### The strain along [0001] under uniaxial stress that gives CuAg (R-3m) a chosen uniaxial stress

At which strain along [0001] under uniaxial stress does the uniaxial stress of CuAg (R-3m) reach -2.54 GPa? A deviation of 0.30 GPa is allowed. The runs use PBEsol in GPAW. The settings at which a calculation may be performed are restricted to -1.5, -0.75, +0.75 and +1.5 %.

A first calculation at +0.75 % gives 1.41 GPa. So far the result was too high. It is known that more stretching needs more tensile stress. That pointed to -0.75 % as the next setting. The run gave -1.36 GPa. A straight line through the last two runs reaches the target at about -1.39 %. The nearest available setting is -1.5 %. It gives -2.68 GPa. The value is close enough to the target. No further runs are needed.